# Screening crystals of space group Imm2 for a target maximum zone-centre phonon frequency without LO shift

Using SevenNet-0 in SevenNet, candidates from 10 crystals of space group Imm2 are calculated in turn to find a maximum zone-centre phonon frequency without LO shift of 522.6 cm⁻¹, within 20.0 cm⁻¹. Known bulk modulus of the candidates, taken from earlier calculations:

| candidate | bulk modulus (GPa) |
|---|---|
| GaInCu2O4 | 138 |
| HfAu7Pt | 138 |
| Si2Ge3Sn | 56 |
| SrRu2PbO6 | 150 |
| AlGa4As5 | 60 |
| AlGa2SbAs2 | 52 |
| TaNbC2 | 260 |
| ZrHfSiGeO8 | 219 |
| MgCo2O3 | 108 |
| SiGe | 70 |

The choice follows earlier results for crystals of space group Imm2: those with a higher bulk modulus mostly have a higher maximum zone-centre phonon frequency without LO shift as well.

A first calculation for HfAu7Pt gives 129.9 cm⁻¹. That is below the target, so the next candidate should have a higher bulk modulus: TaNbC2, whose bulk modulus is 260 GPa. It gives 530.9 cm⁻¹. Close enough to 522.6 cm⁻¹, so this crystal is the one looked for.